# Searching among crystals that contain chromium for a given Grüneisen parameter

I wanted to find out which of 12 crystals that contain chromium had a Grüneisen parameter of 1.687, within 0.010. The candidates were calculated one at a time with PBEsol in VASP.

The table below lists the formation energy of each candidate, taken from earlier calculations.

| candidate | structure | formation energy (eV/atom) |
|---|---|---|
| Cr3W | Fm-3m | 0.066 |
| VCr | CsCl type | -0.087 |
| Cr3Si | Pm-3n | -0.401 |
| CrB | Cmcm | -0.575 |
| Cr3Ge | Pm-3n | -0.174 |
| V3Cr | Fm-3m | -0.037 |
| CrSi2 | P6_222 | -0.470 |
| Cr3Sn | Pm-3n | 0.216 |
| Cr2B | I4/mcm | -0.419 |
| TiCrC2 | R-3m | -0.437 |
| CaCrO4 | I4_1/amd | -2.452 |
| CrW3 | Fm-3m | 0.061 |

The choice was guided by earlier results for crystals that contain chromium, in which a higher formation energy was mostly found together with a larger Grüneisen parameter. The first calculation was for Cr3Sn, and the result was 1.863. To bring the value down, a candidate with a lower formation energy was needed. The choice was Cr3Ge, at -0.174 eV/atom, and its result was 1.708. Because the result was too high, the search turned to a lower formation energy. Cr3Si, with a formation energy of -0.401 eV/atom, gave 1.592. In total, three runs were made. Judging from the results and the rule used for the search, the formation energy of the wanted crystal was expected to lie between -0.401 eV/atom and -0.174 eV/atom. None of the remaining candidates had a formation energy in this range, so the search ended there. The closest value had been 1.708, obtained for Cr3Ge.